Calculations with r2SCAN, run in VASP, are used to find the number of layers that brings the ionisation energy of ZrS2 (CdI2 type) to 6.744 eV, allowing 0.007 eV either way. Before any of these values were calculated, the structures were relaxed using r2SCAN+D3(BJ). Only certain settings are open to the calculations here, namely 1, 2, 3 and 5 layers.

The opening run is made at 2 layers and returns 6.761 eV. The result lies above the target. To learn which way to move, we need a second point, so the next run is at 3 layers. It comes out at 6.742 eV. That lies within the tolerance, and no further runs are needed.